We want to know the biaxial strain in the (0001) plane at which GaN (wurtzite) has a mean nearest-neighbour distance of 1.9580 Å, to within 0.0010 Å. The runs below were done with PBEsol in VASP. Results can be looked up for the settings -2, -1, 0, +1 and +2 %, but not for any intermediate setting.

Starting at 0 %, we obtain 1.9450 Å.

At this point the result is too low. It is known that stretching a crystal usually moves its atoms apart. The search therefore continues with +2 %, and the value becomes 1.9581 Å.

This meets the target within the tolerance. In total the search took two runs.